Selecting from crystals of space group Imm2 that contain nitrogen by formation energy

Problem: which of the 12 crystals of space group Imm2 that contain nitrogen has a formation energy of -0.246 eV/atom, to within 0.050 eV/atom? The formation energy is calculated with PBE in VASP 6.6.1, one candidate at a time. We begin with the volume per atom of each candidate, known from earlier calculations.

```
candidate,volume per atom (Å³)
ZrHf4C2N3,12.1
TaVN2,9.9
Ge2N2O,14.2
YSc4AlInN7,11.9
Ta4Mo2SiCN4,12.5
Ga2InN3,13.1
AlB3P2N2,14.4
Hf3Ge3N8,12.2
In5AsN4,18.2
TiNbCrN3,9.8
GaIn2N3,14.5
YScAl3N5,10.6
```

In earlier results for crystals of space group Imm2 that contain nitrogen, the volume per atom and formation energy mostly rise together, a larger volume per atom going with a higher formation energy. This shapes the choice.

First, ZrHf4C2N3: -1.496 eV/atom. Below target, so the next candidate has a larger volume per atom. This is In5AsN4, at 18.2 Å³, giving 0.126 eV/atom. Too high. We therefore take GaIn2N3, whose volume per atom is smaller (14.5 Å³), and obtain -0.057 eV/atom. The result is too high, so a crystal with a smaller volume per atom comes next: Ge2N2O, with a volume per atom of 14.2 Å³. It gives -0.511 eV/atom. The result is too low, so a crystal with a larger volume per atom comes next: AlB3P2N2, with a volume per atom of 14.4 Å³. It gives -0.270 eV/atom. The result agrees with the target of -0.246 eV/atom within the tolerance, so this is the crystal sought.